## Selecting from lead-doped crystals by substitution energy

In this example we search 8 lead-doped crystals for a substitution energy of -0.34 eV, allowing 0.07 eV, and we calculate the substitution energy of one candidate at a time with r2SCAN+D3(BJ) in the unnamed code.

The following table summarises the change in volume per atom for all candidates, as obtained in earlier calculations.

| candidate | crystal structure | defect | change in volume (%) |
|---|---|---|---|
| Sb2TeSe2 | R3m | Pb-doped, cell of 35 atoms | 0.4 |
| Sb2Te2Se | R-3m | Pb-doped, cell of 35 atoms | 0.0 |
| Sb2S3 | Pnma | Pb-doped, cell of 40 atoms | 0.0 |
| GaIn3Se3S | P3m1 | Pb-doped, cell of 32 atoms | 2.5 |
| WS2 | P6_3/mmc | Pb-doped, cell of 24 atoms | 4.9 |
| Hf2SnSe3S3 | P3m1 | Pb-doped, cell of 36 atoms | 0.8 |
| GaIn3Te2Se2 | P3m1 | Pb-doped, cell of 32 atoms | 1.1 |
| In3Te4 | R-3m | Pb-doped, cell of 28 atoms | 1.1 |

For lead-doped crystals, earlier results suggest that the change in volume per atom and the substitution energy tend to rise together: a larger change in volume per atom mostly comes with a higher substitution energy. This helps us choose among the candidates.

The first candidate is Pb-doped WS2, and the calculation gives a substitution energy of 6.93 eV.

Since the result is too high, Pb-doped Sb2Te2Se comes next. Its change in volume per atom of 0.0 % is smaller. The calculation gives -0.37 eV.

This crystal thus meets the target of -0.34 eV within the tolerance, and the search is complete after two runs.